Calculations with PBE, run in CP2K, are used here to find the strain along [100] under uniaxial stress that brings the transverse strain of Sn4PbSe5 (I4/mmm) to -0.3 % within 0.1 %. Not every setting is open to calculation. Runs can be carried out at -2.4, -1.2, +1.2 and +2.4 % only.

Starting at -1.2 %, the calculation gives 0.4 %. It is well established that a crystal that is stretched in one direction usually shrinks across it. Given that the current value is too high, +1.2 % is the natural next choice, and it yields -0.3 %. This lands close enough to the target of -0.3 %, and the search stops there.